To establish the strain along [100] under uniaxial stress that gives Mg3ZnO4 (Pmmm) a band gap of 3.134 eV (tolerance 0.008 eV), a series of WC calculations was performed with SIESTA 5.4.2. Runs are available at -3, -2, -1 and 0 % and at no other settings.

We began at −2 %, which yielded 3.077 eV. With the value too low and only one run available, the direction was uncertain, so a second calculation was carried out at −3 %. It gave 3.129 eV. The result is within the tolerance, and no further runs were needed. In total the search took two runs.